Which of 10 crystals that contain bromine has an effective hole mass of 0.644 mₑ, within 0.050 mₑ? The effective hole mass was calculated for one candidate at a time with PBE in VASP 6.6.1. The following table lists the minimum direct gap of each candidate, taken from earlier calculations.

| candidate | structure | minimum direct gap (eV) |
|---|---|---|
| AlAuAsBr | R3m | 0.874 |
| Ag2HBr | P4/nmm | 1.254 |
| Cs2Pb2I3Br3 | Pmmm | 1.448 |
| Rb2ScAgBr6 | Fm-3m | 2.857 |
| CuAgBr2 | R3m | 0.385 |
| NaInBr4 | R-3m | 1.283 |
| Mn2PBr | R-3m | 0.938 |
| AgBr | rock salt | 2.441 |
| KBr | rock salt | 4.306 |
| CsRbLi4Br6 | C2/m | 4.209 |

Within crystals that contain bromine, the minimum direct gap and the effective hole mass have mostly risen together in earlier results, those with a larger minimum direct gap having a larger effective hole mass. The next candidate is chosen accordingly.

A first calculation on AgBr yields 0.581 mₑ. As the result falls short of the target, the search moves to a larger minimum direct gap. The next candidate, Rb2ScAgBr6 (2.857 eV), yields 0.688 mₑ. The result falls within the tolerance, so this crystal is the one that was looked for, and the search ends after two runs.